The aim is to identify, among 10 crystals of three elements, a crystal with a band gap of 1.716 eV within 0.100 eV, calculating the band gap of one candidate after another with PBE+U in Quantum ESPRESSO. The geometries are taken from an earlier relaxation carried out with LDA. Already known for all of them, the mean atomic mass is shown in the following table.

| candidate | structure | mean atomic mass (u) |
|---|---|---|
| MgHfO3 | P4mm | 50.16 |
| MgSnO3 | P4mm | 38.20 |
| MgZnO2 | P4/mmm | 30.42 |
| AlAuO2 | R-3m | 63.99 |
| AlAgO2 | R-3m | 41.71 |
| MgZrO3 | P4mm | 32.71 |
| LiAlO2 | R-3m | 16.48 |
| Cu2HgO4 | I4_1/amd | 55.95 |
| AlCuO2 | R-3m | 30.63 |
| MgTiO3 | P4mm | 24.03 |

Among crystals of three elements, a higher mean atomic mass has generally gone together with a smaller band gap in earlier results, which helps to decide which candidate to try. First to be calculated is MgZnO2, which comes out at 2.216 eV. The value is too high, which points to a higher mean atomic mass. The next choice, AlAgO2 at 41.71 u, yields 1.670 eV. The search ends with AlAgO2, whose result of 1.670 eV is within the tolerance. It took two runs.